# Finding a prescribed electron affinity within films with (001) faces

Using HSE06@PBE in GPAW, we calculate the electron affinity of one candidate after another from 11 films with (001) faces until one comes within 0.1 eV of 4.6 eV. The crystal structures had been relaxed beforehand with another method, PBE.

Previous calculations provide the band gap of each candidate, and the table below gathers them together.

| candidate | crystal structure | film | band gap (eV) |
|---|---|---|---|
| ZrO2(001) | I4_1/amd | 8.1 Å | 5.19 |
| NaBiO2(001) | C2/c | 9.6 Å | 2.97 |
| SiGe4(001) | C2/m | 5.5 Å, H-capped | 2.75 |
| Na2SO4(001) | Fddd | 15.6 Å | 6.49 |
| PbF2(001) | Pnma | 11.7 Å | 5.65 |
| SnS2(001) | Fd-3m | 5.3 Å | 2.08 |
| SiGe(001) | Pmma | 5.6 Å, H-capped | 2.58 |
| WPbO4(001) | I4_1/a | 12.2 Å | 4.63 |
| BiSeCl(001) | Pnma | 11.7 Å | 2.35 |
| BaSiN2(001) | Cmce | 7.7 Å | 2.69 |
| MgCdS2(001) | – | 10 Å, Cd at the surface | 1.16 |

Since earlier results for films with (001) faces show the electron affinity mostly to be smaller when the band gap is larger, the candidates are chosen with this in mind.

We start with BiSeCl(001). Its electron affinity is 4.2 eV. That is too low, so the next candidate is a crystal with a smaller band gap: SnS2(001), whose band gap is 2.08 eV. It gives 4.6 eV. This meets the target: SnS2(001) gives 4.6 eV, found after two runs.